Among 15 crystals of space group C2/m that contain germanium, the one with a band gap of 0.576 eV is to be found, to within 0.100 eV. The candidates are calculated one at a time in VASP 6.6.1 with r2SCAN. A different method, PBEsol, had been used to relax the crystal structures before these calculations were made.

Each candidate has a known mean atomic mass, and these values are listed in the following table.

| candidate | mean atomic mass (u) |
|---|---|
| W2Si3Ge | 87.4 |
| Ba2Ni5Ge4 | 78.1 |
| GePb3 | 173.6 |
| ZrSi4GeN8 | 27.7 |
| MoSiGe | 65.6 |
| Ge3SnO8 | 38.7 |
| Pt6Si3Ge | 132.7 |
| HfGe3O8 | 43.7 |
| TaMnGe4 | 87.7 |
| HfSiGe2O8 | 40.0 |
| Rb2GeS3 | 56.6 |
| Li2MgGeO4 | 21.9 |
| SiGe7 | 67.1 |
| Ge3Sn2Te5 | 109.3 |
| Li2ZnGeO4 | 27.0 |

Among crystals of space group C2/m that contain germanium, a higher mean atomic mass has mostly been found together with a smaller band gap in earlier results. The search is guided by this rule.

1. First, HfSiGe2O8 is calculated, and a value of 3.072 eV is found.
2. The value is too high. The next candidate is therefore Ge3Sn2Te5, whose mean atomic mass of 109.3 u is higher, and 0.000 eV is found for it.
3. A straight line through the last two results puts the target at a mean atomic mass of about 96.3 u. Of the remaining candidates, TaMnGe4 comes nearest, with 87.7 u, and gives 0.000 eV.
4. A lower mean atomic mass should bring the value up, so SiGe7 is chosen, with 67.1 u. Its result is 0.529 eV.

With this crystal the target is reached, so no further candidates need to be calculated.